### Finding the biaxial strain in the (010) plane at which HfTi5N6 (C2/m) reaches a target volume per atom

Target: a volume per atom of 9.369 Å³ ± 0.010 Å³ for HfTi5N6 (C2/m). Runs with GFN1-xTB in tblite 0.8.0 vary the biaxial strain in the (010) plane until the target is met. Runs are possible only at -0.8, 0, +0.8 and +1.6 %.

A run at +1.6 % opens the search with 9.470 Å³. The value so far is too high. Since stretching a crystal usually gives it more volume, the next run uses +0.8 %. It gives 9.374 Å³. This lies within the tolerance, so the search ends after two runs.